This search looks through 14 crystals that contain sodium for a formation energy of -0.477 eV/atom, within 0.100 eV/atom. I ran PBEsol calculations in Quantum ESPRESSO for one candidate after another.

Earlier calculations provide the volume per atom for all candidates. I list them here.

```
candidate  structure  volume per atom (Å³)
NaNbS3          Amm2                 22.06
NaLiC2          Imm2                 14.97
NaLaHf2O6     P4/mmm                 13.53
NaLi3S2        Pn-3m                 17.49
NaVMnF6       P4_2nm                 12.71
NaCuSnN2       P-4m2                 15.50
Na2NbVO6       Fm-3m                 11.22
NaIO2F2         Cmcm                 15.57
NaHO          P2_1/m                 10.47
KNaNb2O6      P4/mmm                 12.47
KNaTa2O6        Amm2                 12.38
NaAuTe      P6_3/mmc                 26.14
NaTi2O4         Imm2                 12.01
NaBiTeSe         R3m                 29.16
```

To choose among the candidates, I rely on earlier results for crystals that contain sodium, which show that those with a larger volume per atom mostly have a higher formation energy.

I began with NaLi3S2, whose formation energy I calculated as -1.220 eV/atom.

To bring the value up, I picked NaNbS3, with a larger volume per atom (22.06 Å³), and got -0.878 eV/atom.

A straight line through the last two results puts the target at a volume per atom of about 27.42 Å³. Of the remaining candidates, NaAuTe comes nearest (26.14 Å³), and it gave -0.459 eV/atom.

With this result inside the tolerance, I have found the crystal, after three runs.